Determination of the pressure at which BeSe (zinc blende) attains a specified bulk modulus

The aim is a bulk modulus of 108 GPa (tolerance 2 GPa) for BeSe (zinc blende), to be reached by adjusting the pressure. All runs are carried out with VASP at the PBEsol level. No settings other than 0, 4, 8 and 12 GPa are available for runs.

The search is begun at 4 GPa, where 95 GPa is found.

The value is below the target, and the direction of change is not yet known, so 12 GPa is tried next. It gives 123 GPa.

The last two runs, joined by a straight line, put the target at roughly 7.7 GPa. The run is made at 8 GPa, the nearest available setting, and gives 109 GPa.

The target of 108 GPa is thus reached at 8 GPa, with 109 GPa.